### Reaching a target lattice parameter a in Lu2Ge2O5 (P-3m1) by adjusting the pressure

At what pressure does the lattice parameter a of Lu2Ge2O5 (P-3m1) come to 3.3296 Å, within 0.0030 Å? Calculations with PBEsol in SIESTA answer this. The available settings are limited to 0, 3, 6, 9 and 12 GPa.

The first run, at 12 GPa, gives 3.3177 Å. Our current value is too low, and pressure usually shortens the lattice parameters. The search therefore moves to 6 GPa, which gives 3.3457 Å.

Drawing a straight line through the last two results, we expect the target near 9.4 GPa. We take the closest available setting, 9 GPa, and get 3.3305 Å. This lies within the tolerance around the target of 3.3296 Å, and the search stops after three runs.